## Tuning the volume per atom of CsI (rock salt) by biaxial strain in the (001) plane

To pin down the biaxial strain in the (001) plane at which CsI (rock salt) had a volume per atom of 58.579 Å³, within 0.300 Å³, a series of PBE+D3(BJ)+SOC runs was made in SIESTA. Only a fixed set of settings was available for the simulations: -3, -1.5, 0, +1.5 and +3 %.

The initial run was made at 0 % and gave 56.962 Å³. With the current value too low, the search drew on a basic fact: stretching a crystal usually gives it more volume. Following it, the next run was made at +3 % and gave 60.155 Å³.

The last two runs, joined by a straight line, pointed to roughly +1.5 %. At +1.5 %, the closest setting on offer, the result was 58.558 Å³. This result fell within the tolerance, so no further runs were needed. In all, the search took three runs.

The table that follows records all the runs in the order they took place.

| strain (%) | volume per atom (Å³) |
|---|---|
| 0 | 56.962 |
| 3 | 60.155 |
| 1.5 | 58.558 |